We want to know the share of Ca replaced by Sr at which Ca (fcc) has a mean nearest-neighbour distance of 3.93 Å, to within 0.02 Å. The runs below were done with PBEsol in VASP. Calculations are available only at the following settings: 0, 25, 50, 75 and 100 %.

A first calculation at 50 % yields 4.02 Å.

That is too high, and one run alone does not show which way to go, so a second run is made at 0 %. It gives 3.86 Å.

A linear estimate from the last two runs puts the target near 22 %. We use the closest available setting, 25 %, and get 3.94 Å.

Since this is within the tolerance, the search is complete.